For GaIn2Sb2As (Imm2), the question is what biaxial strain in the (010) plane gives a mean nearest-neighbour distance of 2.657 Å, within 0.002 Å. Runs at different settings were calculated in VASP with PBEsol. Only a fixed set of settings is available for the runs, namely 0, +1.2, +2.4 and +3.6 %.

At +2.4 %, the first calculation gives 2.640 Å. At this stage the value is too low. Since stretching a crystal usually moves its atoms apart, the search moved to +3.6 %, and the calculation there gave 2.656 Å. Since this lies within the tolerance, no further runs are needed.